**Searching among crystals that contain boron for a given mean nearest-neighbour distance**

Among 11 crystals that contain boron, we look for one whose mean nearest-neighbour distance comes to 1.90 Å, allowing 0.03 Å. The mean nearest-neighbour distance is obtained with PBE in SIESTA, candidate by candidate. Already available for all candidates is the mean atomic mass, listed in the following table.

```
candidate,structure,mean atomic mass (u)
Ga3InB,Pm-3m,67.0
InB2PN2,Cm,32.6
NbB,Cmcm,51.9
CsMn2B2,I4/mmm,52.9
RbNa2BO3,Pmmn,27.2
BAs,wurtzite,42.9
B2PN,R3m,16.7
B2PN,P-4m2,16.7
GaBP2,P-4m2,35.6
BP2N,Pmm2,21.7
TiB,Pnma,29.3
```

In the search that follows, one guide is the trend seen earlier for crystals that contain boron: where the mean atomic mass is higher, the mean nearest-neighbour distance is mostly larger as well.

Calculated first, NbB has a mean nearest-neighbour distance of 2.15 Å. Since the value exceeds the target, the search moves to GaBP2, whose mean atomic mass of 35.6 u is lower. Its result is 2.16 Å. Here the rule of thumb fails, as the value for GaBP2 has moved away from the target. Other factors besides the mean atomic mass must play a part, and further candidates are needed. Being too high, the value points to a lower mean atomic mass. Accordingly, BP2N (21.7 u) is calculated next, giving 1.85 Å. Drawing a straight line through the last two points, one expects the target at a mean atomic mass of roughly 23.9 u. The nearest remaining crystal is RbNa2BO3, with 27.2 u, which yields 1.89 Å. Here the target of 1.90 Å is met, and the crystal in question has been found after four runs.